Which of 14 crystals of three elements has a band gap of 0.965 eV, within 0.100 eV? The band gap is calculated with r2SCAN+D3(BJ) in GPAW 26.7.0, one candidate at a time. Structural relaxation was done in advance, with PBE.

The following table gives the mean atomic mass of each candidate, known before the search.

```
candidate             mean atomic mass (u)
NaSbF4 (R-3m)                        36.79
Zn2CuAu (Heusler)                    97.82
ZnSnN2 (P-4m2)                       53.03
InCuSe2 (R3m)                        84.08
GaAl3As4 (P-4m2)                     56.29
Cu2AsF (P-4m2)                       55.25
TlCdAg2 (Pmm2)                      133.13
BaCd2P2 (P-3m1)                      84.82
GaInN2 (Pmn2_1)                      53.14
LiCdP (half-Heusler)                 50.11
AlInO3 (R3c)                         37.96
Ga2SbP (P3m1)                        73.05
Cu2PF (P-4m2)                        44.27
MgZnO2 (R3m)                         30.42
```

The choice of the next candidate follows a trend from earlier results for crystals of three elements: where the mean atomic mass is higher, the band gap is mostly smaller.

Run 1: Cu2AsF, with a band gap of 0.000 eV. Too low. A crystal with a lower mean atomic mass is chosen, NaSbF4 (36.79 u), and gives 4.061 eV. The last two results define a straight line that reaches the target at a mean atomic mass of about 50.86 u. The next candidate, LiCdP (50.11 u), gives 0.997 eV. The crystal meets the criterion, so no further candidate is needed. Total: three runs.